Search for a specified band gap among crystals that contain aluminium

The objective is to find, among 13 crystals that contain aluminium, a crystal whose band gap is 2.43 eV within 0.10 eV. Each candidate is calculated separately with SCAN0 in VASP. The crystal structures used here had previously been relaxed with r2SCAN.

For all candidates, the mean atomic mass is available in advance, as given in the following table.

```
candidate,structure,mean atomic mass (u)
AlSbO3,R3m,39.35
Al2BAs3,P3m1,48.26
Al3GaSb4,R3m,79.71
GaAlN2,Cm,31.18
AlGaIn2Sb4,P-4m2,101.67
AlGaIn2As4,P-4m2,78.25
Al2InAs3,P3m1,65.59
GaAl3As4,R3m,56.29
AlInAs2,P3m1,72.91
AlGaIn2P4,P-4m2,56.28
Al2GaAs3,P3m1,58.08
ScAlSb2O6,R3m,41.15
GaAlAs2,P3m1,61.64
```

Previous results for crystals that contain aluminium suggest that a higher mean atomic mass is mostly accompanied by a smaller band gap. The next candidate is chosen on this basis.

A first calculation, for GaAl3As4, gives 2.85 eV. With the result too high, a candidate with a higher mean atomic mass is selected, namely GaAlAs2 at 61.64 u. It yields 2.36 eV. The crystal sought has thus been found after two runs.